# The ionisation energy of films with (110) faces: a search for a target value

Which of 10 films with (110) faces has an ionisation energy of 4.269 eV, within 0.100 eV? To find out, the ionisation energy is calculated for one candidate at a time with revPBE in SIESTA. The structures used here were not relaxed with the same method but had been relaxed beforehand with PBE.

The table below lists, for each candidate, the band gap obtained in earlier calculations.

| candidate | crystal structure | film | band gap (eV) |
|---|---|---|---|
| SiC(110) | zinc blende | 13.9 Å, H-capped | 1.732 |
| TiSiO4(110) | I4_1md | 6.6 Å | 2.043 |
| LaSO(110) | Cmce | 8.2 Å | 2.045 |
| TaBiO4(110) | I4_1/amd | 10.6 Å | 2.994 |
| K3Ag2Cl5(110) | – | 11 Å, Ag at the surface | 2.541 |
| Pb2SeS(110) | P4/mmm | 9.2 Å | 0.848 |
| Sc4InN5(110) | I4/mmm | 6.8 Å | 1.037 |
| Ca3BN3(110) | P4/mmm | 10.1 Å | 1.077 |
| K3Na2Cl5(110) | – | 11 Å, Na at the surface | 4.181 |
| KCl(110) | – | 11 Å, K at the surface | 4.744 |

Among films with (110) faces, a larger band gap has mostly gone together with a higher ionisation energy in earlier results, and the search uses this to decide which candidate to try.

1. We start with K3Na2Cl5(110), for which the calculation gives 5.846 eV.
2. Since the value lies above the target, we turn to a crystal with a smaller band gap, namely TaBiO4(110) with 2.994 eV, and obtain 7.132 eV.
3. The calculation for TaBiO4(110) goes against the rule of thumb, since the result moved away from the target. Other factors besides the band gap matter, but we continue the search. Being above the target, the result points toward a smaller band gap, so we calculate Pb2SeS(110) (0.848 eV) and find 4.319 eV.

With that, the search is over, since this crystal matches the target within the tolerance after three runs.